The question is which strain along [010] under uniaxial stress gives NbW (Cmmm) a transverse strain of -0.53 %, with a tolerance of 0.06 %. PET-OMat-S calculations in UPET 0.3.1 settle it. Only the settings -1.5, -0.75, +0.75 and +1.5 % are available for calculation, and no values in between can be run.

The first run, at -0.75 %, gives 0.31 %.

It is known that a crystal that is stretched in one direction usually shrinks across it. Because the current value is too high, the next run used +1.5 % and obtained -0.56 %.

This is within the tolerance. The search is complete after two runs.

Interpolating between the runs places exactly -0.53 % near +1.422 %.